Search over pressure for a target lattice parameter a in AgSiB (P6_3/mmc)

This search looks for the pressure that brings the lattice parameter a of AgSiB (P6_3/mmc) to 3.421 Å within 0.003 Å. All runs use optB86b-vdW in VASP 6.6.1. Only the settings 0, 2.5, 5, 7.5 and 10 GPa were available for the runs.

Starting at 0 GPa, the calculation gives 3.437 Å. It is known that pressure usually shortens the lattice parameters. With the current value too high, this points to 2.5 GPa, and the result there is 3.421 Å. That result lies close enough to 3.421 Å, so no further run is needed.